Question: which of 14 crystals that contain germanium has a longitudinal speed of sound of 5.287 km/s, within 0.100 km/s? The longitudinal speed of sound is calculated for one candidate at a time, with PET-OMat-S in UPET 0.3.1. Known mean atomic masses of the candidates:

\begin{tabular}{lrr}
\hline
candidate & structure & mean atomic mass (u) \\
\hline
Co4SiGe7 & C2 & 64 \\
HfTi7Si7Ge & Pm & 49 \\
NiPdGe2 & Pmn2\_1 & 78 \\
Co3Mo3Si2GeSn & Pm & 71 \\
NiPdSiGe & P2\_1/m & 66 \\
Ni2Ru2SiGe3 & Pm & 71 \\
Mn3Ge & Pm-3n & 59 \\
Si5Ge4PbC2 & Cm & 55 \\
Sr4GeBr4 & P-43m & 83 \\
MoSiGe & I4mm & 66 \\
Ti3Pt3Si2Ge & P-62m & 95 \\
Si2GeSn3N8 & Pm & 43 \\
Pt2SiGe & Pmma & 123 \\
PdPt3Si3Ge & Pm & 106 \\
\hline
\end{tabular}

Among crystals that contain germanium, a higher mean atomic mass mostly goes with a lower longitudinal speed of sound, according to earlier results. The choice follows this. Beginning with NiPdGe2 gives 4.606 km/s. To bring the value up, Co4SiGe7 is chosen (mean atomic mass 64 u, lower). Result: 5.306 km/s. Match found. The search ends with this crystal.